**Looking through point defects in crystals that contain phosphorus for the right maximum gap near the Fermi level**

Which of the 10 point defects in crystals that contain phosphorus has a maximum gap near the Fermi level of 0.982 eV, give or take 0.030 eV? I checked one candidate at a time with LDA calculations in SIESTA. I have listed the change in volume per atom for every candidate below, as known from earlier calculations.

| candidate | crystal structure | defect | change in volume (%) |
|---|---|---|---|
| CdSnP2 | I-42d | Ga-doped, cell of 40 atoms | -1.332 |
| InP | zinc blende | Sc-doped, cell of 32 atoms | -0.052 |
| Ga3In4AsP6 | Cm | 12.5% Pb | 1.728 |
| GaIn3P4 | P-43m | 12.5% Te | 5.528 |
| AlIn3P4 | R3m | Zn-doped, cell of 32 atoms | -0.489 |
| CdP2 | Pna2_1 | Zn-doped, cell of 24 atoms | -1.861 |
| Ga4As3P | P-43m | S-doped, cell of 32 atoms | 1.294 |
| GaInP2 | P-4m2 | 12.5% Si | 0.069 |
| AlIn5P6 | Pm | Hg-doped, cell of 24 atoms | -0.483 |
| Ga5As4P | R3m | 6.25% Bi | 1.748 |

To choose, I relied on what earlier results show for point defects in crystals that contain phosphorus: where the change in volume per atom is larger, the maximum gap near the Fermi level is mostly smaller.

Zn-doped AlIn3P4 came first and gave 1.142 eV.

The value was above the target. Going to a larger change in volume per atom meant GaInP2 with 12.5% Si, at 0.069 %, which gave 0.969 eV.

That puts it within the tolerance, so I stopped the search with this crystal.